Finding the share of Pd replaced by Rh that gives Pd (fcc) the bulk modulus I want

Which share of Pd replaced by Rh brings the bulk modulus of Pd (fcc) to 246.7 GPa, within 5.0 GPa, can be answered with PBEsol calculations in VASP, and that is what was done here. Only 0, 25, 50, 75 and 100 % are available as settings for the runs.

Starting at 100 %, the calculation yields 297.1 GPa.

The first run used the setting at the very end of the range, and its result was too high, so the search continued with the settings on the only side left, beginning with 50 %. It gave 248.2 GPa. That falls within the tolerance, so no further runs are needed.